Question: what biaxial strain in the (001) plane gives HfTiSi2 (P2_1/m) a density of 7.42 g/cm³, within 0.02 g/cm³? The runs below use r2SCAN as implemented in VASP 6.6.1. The settings I can compute are limited to -1.2, 0, +1.2 and +2.4 %.

Starting at 0 %, I get 7.38 g/cm³. So far the result is too low. Because stretching a crystal usually lowers its density, the next run used -1.2 %. It gives 7.48 g/cm³. I found no setting that works. The target of 7.42 g/cm³ lies between the results for -1.2 % and 0 %, which are neighbours in the list, yet both miss the tolerance. Closest: 0 %, with 7.38 g/cm³. Linear interpolation puts the target near -0.5 %.